At which thickness of a film with (11-20) faces does the mean nearest-neighbour distance of InCuO2 (R-3m) reach 1.889 Å, within 0.001 Å? Calculations with PBEsol in the unnamed code are used to find out. Runs can be done only at 5, 6.6, 8.3 and 9.9 Å, and at no other settings.

The search opens with a run at 9.9 Å. The result is 1.894 Å. Run one used an extreme setting, and its value was too high. That leaves settings on one side only, and 6.6 Å comes next, giving 1.889 Å. This is close enough to 1.889 Å, and the search ends.